**Which isotropic strain gives Al (fcc) the wanted pressure**

Runs with LDA in the unnamed plane-wave code are used to locate the isotropic strain at which the pressure of Al (fcc) equals 4.6 GPa, within 0.6 GPa. Only the following settings are open for runs: -3, -2.5, -2, -1, -0.5, +0.5, +1, +1.5, +2 and +3 %.

Run 1, at +0.5 %, gives -1.2 GPa. Value too low at this point. Because compressing the lattice raises the pressure, the correction points toward -3 %. Run at -3 %: 9.4 GPa. A straight line through the last two runs reaches the target at about -1.42 %. Nearest available setting -1 %: 2.7 GPa. Straight-line estimate: -1.57 %. Next run at the nearest available setting, -2 %. Result 5.8 GPa. Between -2 % and -1 % there is no further setting, and the target 4.6 GPa lies between their results without either being within tolerance. Nearest result: 5.8 GPa, from -2 %. Estimated crossing by straight line: about -1.61 %.